Question for this entry: at which thickness of a film with (110) faces does the net spin moment per atom of CoSi (CsCl type) come to 0.18 μB (within 0.01 μB)? I answer it with PBEsol runs in GPAW. The settings open to me are 5.8, 7.8, 9.7 and 11.7 Å, and nothing else.

The first run, at 7.8 Å, gives 0.09 μB. Below target. One run is not enough to choose a direction, so next is 9.7 Å, giving 0.18 μB. That matches 0.18 μB within tolerance. Done.